At what pressure does the maximum zone-centre phonon frequency without LO shift of GaAlP2 (R3m) come to 472.67 cm⁻¹, within a tolerance of 2.00 cm⁻¹? This is settled by calculations at the PBEsol level in VASP. Calculations are, however, available only at 0, 1.5, 3 and 6 GPa, so the answer must be drawn from these settings alone.

At 0 GPa, the calculation yields 437.53 cm⁻¹. At the extreme setting tried first, the value came out too low. This leaves only the settings on one side of it, and of these 1.5 GPa is the next to be tried, yielding 446.95 cm⁻¹. Drawing a straight line through the two most recent results, one expects the target at roughly 5.6 GPa. At 6 GPa, the nearest available setting, the value is 472.41 cm⁻¹. This agrees with the target of 472.67 cm⁻¹ to within the tolerance, and the search ends after three runs.